Finding a suitable work function among films that contain aluminium

The task was to find which of 11 films that contain aluminium had a work function of 4.957 eV, within 0.050 eV. The work function was calculated with PBEsol in GPAW for one candidate at a time.

Before the search, the mean nearest-neighbour distance of each candidate was collected from earlier calculations:

```
candidate       crystal structure                     film  mean nearest-neighbour distance (Å)
V2Al5(100)                 P4/mbm                    9.0 Å                                2.622
AlPt(110)               CsCl type                    8.6 Å                                2.580
TiAlCo2(110)               P4/mmm                    8.3 Å                                2.429
Al2CoRu(110)               P4/mmm                   10.3 Å                                2.475
Cr2Al(110)                      –   8 Å, Al at the surface                                2.332
Al6CuRu2(100)                C2/m                    8.4 Å                                2.560
ZnAl2(10-10)            CdI2 type                    7.3 Å                                2.659
Li9Al4(001)                  C2/m                   15.5 Å                                2.694
Ti5Al3Si2(110)                  –  10 Å, Si at the surface                                2.732
Al3NiPt(11-20)               P3m1                    8.2 Å                                2.453
Al3Cu(010)                   C2/m                    4.2 Å                                2.642
```

For films that contain aluminium, earlier results had shown that a larger mean nearest-neighbour distance mostly went with a smaller work function. The next candidate was chosen with this in mind.

The search began with Ti5Al3Si2(110). Its work function came out as 3.736 eV.

Because the result was too low, the search turned to a smaller mean nearest-neighbour distance. Al2CoRu(110), with a mean nearest-neighbour distance of 2.475 Å, gave 4.883 eV.

The last two results, joined by a straight line, pointed to a mean nearest-neighbour distance of about 2.458 Å. The next candidate was therefore Al3NiPt(11-20), with 2.453 Å, and it gave 4.763 eV.

For Al3NiPt(11-20), the result went the wrong way, against the rule of thumb. The mean nearest-neighbour distance was therefore not the whole story, and the search continued. To bring the value up, a candidate with a smaller mean nearest-neighbour distance was needed. The choice was TiAlCo2(110), at 2.429 Å, and its result was 4.581 eV.

Contrary to the rule of thumb, the result for TiAlCo2(110) was further from the target. So the mean nearest-neighbour distance was not all that counted, and I carried on with the search. Since the result was below the target, I moved to a smaller mean nearest-neighbour distance and took Cr2Al(110) (2.332 Å). This gave 4.962 eV.

Since this was close enough to 4.957 eV, this crystal was the one looked for and the search ended after five runs.